Tuning the volume per atom of Zr2NbN3 (Immm) by biaxial strain in the (001) plane

At what biaxial strain in the (001) plane does Zr2NbN3 (Immm) attain a volume per atom of 11.562 Å³, to within 0.020 Å³? Calculations with PET-MAD-S 1.6 in UPET are used to answer this. Within this study, a crystal can be evaluated at -1.2, 0, +1.2 and +2.4 % only.

The initial setting is 0 %. This gives 11.731 Å³. The result up to this point is too high. Given that stretching a crystal usually gives it more volume, the setting -1.2 % is examined next. It gives 11.575 Å³. This value satisfies the tolerance, and the search therefore ends.